This memo records a search for the share of Cs replaced by K at which CsCl (CsCl type) reaches a longitudinal speed of sound of 3.36 km/s, give or take 0.07 km/s. All runs use LDA in Quantum ESPRESSO. My runs are limited to 0, 25, 50, 75 and 100 %.

The first run, at 100 %, gives 4.47 km/s. The first run was at the end of the setting range, and its value was too high. With only one direction left, I moved to 50 %, which gave 3.58 km/s. Since the change went the right way but fell short, the next setting is 0 %, further along. Result: 3.13 km/s. A straight line through the last two runs reaches the target at about 26 %. The nearest available setting is 25 %, which gives 3.33 km/s. That meets the target within tolerance. I ended the search after four runs.